Progress on adjusting biaxial strain in the (0001) plane to bring the minimum direct gap of MgZnSe2 (P3m1) to a target value

For MgZnSe2 (P3m1), the task is to tune the biaxial strain in the (0001) plane until the minimum direct gap is 1.61 eV, within 0.01 eV. Each setting is calculated with PBEsol in VASP. We can run the calculation at -1.6, -0.8, 0, +0.8 and +1.6 %, but not at settings between these values.

At 0 %, the starting point, the result is 1.57 eV. That is too low, and one run does not tell us which way to go, so we made a second run at +0.8 %. It gives 1.54 eV. Taking a straight line through the last two runs, we expect the target near -1.07 %. The run at -0.8 %, the nearest setting available, gives 1.59 eV. The last two runs define a straight line that crosses the target at about -1.44 %. At -1.6 %, the closest setting we can use, the result is 1.61 eV. This result is inside the tolerance, so the search is complete.

All runs mentioned above appear in the table below, in the same order in which they were made.

| strain (%) | minimum direct gap (eV) |
|---|---|
| 0 | 1.57 |
| 0.8 | 1.54 |
| -0.8 | 1.59 |
| -1.6 | 1.61 |